For CoRuSi2 (P4/mmm), the pressure is sought at which the lattice parameter c equals 5.5605 Å within 0.0040 Å. All runs use PW91 in SIESTA. Runs exist for 0, 3, 6, 9 and 12 GPa only.

A first calculation at 3 GPa returns 5.5684 Å.

So far the result is too high, and pressure usually shortens the lattice parameters. The search therefore moves to 6 GPa, which gives 5.5473 Å.

No setting meets the target. Neighbouring settings 3 GPa and 6 GPa give results on either side of 5.5605 Å, both outside the tolerance. Of the two, 3 GPa comes closest with 5.5684 Å, and a linear interpolation places the target at about 4.1 GPa.